**Screening crystals that contain gallium for a given band gap**

The aim was to find, among 9 crystals that contain gallium, a crystal whose band gap is 4.60 eV to within 0.20 eV. Each candidate was calculated separately using HSE03 in VASP 6.6.1. The crystal structures had been relaxed with r2SCAN before these calculations.

The candidates and their known mean atomic masses are as follows.

| candidate | mean atomic mass (u) |
|---|---|
| GaInSe2 (R-3m) | 86 |
| Ga5As4P (Imm2) | 68 |
| Ga2In3AsN4 (Imm2) | 61 |
| YGaO3 (Pnma) | 41 |
| Ga2Sb3AsN4 (Imm2) | 64 |
| Sc3GaInN5 (I4mm) | 39 |
| GaAl3N4 (Cm) | 26 |
| AlGaInP3 (P3m1) | 51 |
| Ga3InAs4 (P3m1) | 78 |

For crystals that contain gallium, previous results indicate that the mean atomic mass and the band gap tend to move in opposite directions: where the mean atomic mass is higher, the band gap is mostly smaller. This informs the order of candidates.

The calculation for Ga5As4P, the first candidate, gives 1.47 eV. That is too low, so the next candidate should have a lower mean atomic mass: Sc3GaInN5, at 39 u. It gave 1.32 eV. The result for Sc3GaInN5 moved away from the target, against the rule of thumb, so the mean atomic mass is evidently not all that counts. Since the result is below the target, I chose a crystal with a lower mean atomic mass, namely GaAl3N4 (26 u), which gave 4.66 eV. This crystal is therefore the one that was sought.